We search 10 crystals that contain zinc for a Debye temperature of 256 K, within 10 K, running PET-OMAD-S in UPET 0.3.1 on a single candidate at each step. The table below collects the mean nearest-neighbour distance of the candidates from earlier calculations.

```
candidate    structure  mean nearest-neighbour distance (Å)
MgZn3W4N8         C2/m                               2.1254
La2ZnNiSe6         R-3                               2.5526
ZnCd2S3           Imm2                               2.3901
ZnPb3Se2S2      I4/mmm                               2.7442
MgZn4S5            R3m                               2.3298
Zn3BeCd3Se7        R3m                               2.4365
Zn2SeS           P-4m2                               2.3587
MgZn3O4          Pm-3m                               2.1276
ZnTe         rock salt                               2.8302
Zn2BeS3           P3m1                               2.2034
```

For crystals that contain zinc, earlier results indicate that the mean nearest-neighbour distance and the Debye temperature mostly move in opposite directions. The search therefore picks candidates by their mean nearest-neighbour distance.

We start with MgZn3O4, which gives 586 K.

This is too high, so the next candidate has a larger mean nearest-neighbour distance: ZnPb3Se2S2, at 2.7442 Å. It gives 195 K.

Since the value is too low, the next choice is La2ZnNiSe6, with a smaller mean nearest-neighbour distance of 2.5526 Å. The calculation returns 198 K.

Too low, so we turn to ZnCd2S3, whose mean nearest-neighbour distance of 2.3901 Å is smaller. It gives 254 K.

With this result, the crystal matches the target, and the search finishes.